The task is to find the pressure at which LiI (rock salt) has a lattice parameter a of 5.81 Å, to within 0.01 Å. The lattice parameter a is calculated with PBE in VASP. Runs are possible at 0, 1, 2, 3 and 4 GPa and at no other setting.

At 0 GPa, the first calculation gives 6.02 Å. The value so far is too high. Since pressure usually shortens the lattice parameters, the next setting to try is 1 GPa, which gives 5.93 Å. From a straight line through the two latest points, the target should be near 2.3 GPa. At 2 GPa, the nearest possible setting, we get 5.85 Å. The last step went the right way but not far enough, so the next run is at 3 GPa, further on. It gives 5.79 Å. No setting meets the target. The target of 5.81 Å falls between the results for 2 GPa and 3 GPa, two neighbouring settings, yet both miss it by more than the tolerance. The nearest result comes from 3 GPa, at 5.79 Å, and a straight line between the two gives roughly 2.7 GPa.